## Pressure needed for a chosen lattice parameter a in Zn2SeS (R3m)

The question is which pressure gives Zn2SeS (R3m) a lattice parameter a of 3.83 Å, within 0.01 Å. It was answered by calculations with r2SCAN in GPAW. Calculations are available only at the following settings: 0, 1.5, 3 and 4.5 GPa.

The first run, at 0 GPa, gives 3.90 Å. The value so far is too high. Since pressure usually shortens the lattice parameters, the next setting to try is 1.5 GPa, which gives 3.87 Å.

A straight-line estimate through the last two runs lands at about 3.5 GPa. Since 3 GPa is the nearest available setting, that was run next, giving 3.85 Å. A straight line through the last two runs reaches the target at about 4.5 GPa. The nearest available setting is 4.5 GPa, which gives 3.83 Å. This is within the tolerance of the target, so the search stops here after four runs.